We sought, among 14 point defects in crystals that contain mercury, a crystal with a maximum gap near the Fermi level of 1.123 eV, within 0.040 eV. The maximum gap near the Fermi level was calculated for one candidate at a time with PBE in Quantum ESPRESSO 7.5.

The following table lists, for each candidate, the distance to the site's neighbours established in earlier calculations.

```
candidate,crystal structure,defect,mean distance to neighbours (Å)
Hg3SeSBr2,C2,16.7% Al,2.3016
Be3HgS4,Cm,8.33% Ga,2.4524
ZnCdHgS3,P3m1,"Mn-doped, +2% biaxial strain in the (0001) plane, cell of 24 atoms",2.4792
Na2HgO2,I4/mmm,"Cd-doped, cell of 25 atoms",2.3595
CsHgF3,cubic perovskite,"Ca-doped, cell of 35 atoms",2.2738
ZnHg2Te3,C2,"In-doped, cell of 24 atoms",2.9011
Hg6Si2O7,–,"8.33% Zn, sheet",1.8130
MgHgF4,Cmmm,"S-doped, −0.8% biaxial strain in the (100) plane, cell of 24 atoms",2.3439
HgCdSe2,P-4m2,"Sb-doped, +0.5% biaxial strain in the (001) plane, cell of 32 atoms",2.8086
CuAgHgI4,P222,"Ga-doped, cell of 28 atoms",2.8453
Al2HgS4,spinel,25% Co,2.3319
Zn2HgS3,P6_3mc,"In-doped, cell of 36 atoms",2.5170
Zn3HgSeS3,P3m1,"Li-doped, cell of 32 atoms",2.4355
MgHgSe2,R3m,7.14% As,2.5831
```

Previous results for point defects in crystals that contain mercury show a general tendency for the maximum gap near the Fermi level to be smaller when the distance to the site's neighbours is larger, and candidates were chosen with this in mind. Starting with In-doped Zn2HgS3, the calculated maximum gap near the Fermi level is 0.317 eV. The result is under the target, so we moved to Hg3SeSBr2 with 16.7% Al, a crystal with a smaller distance to the site's neighbours (2.3016 Å). Its value is 0.929 eV. Joining the last two points by a straight line suggests a distance to the site's neighbours of roughly 2.2333 Å. We therefore calculated Ca-doped CsHgF3 (2.2738 Å), the closest of those left, obtaining 1.140 eV. This crystal is therefore the one sought, and the search ends here.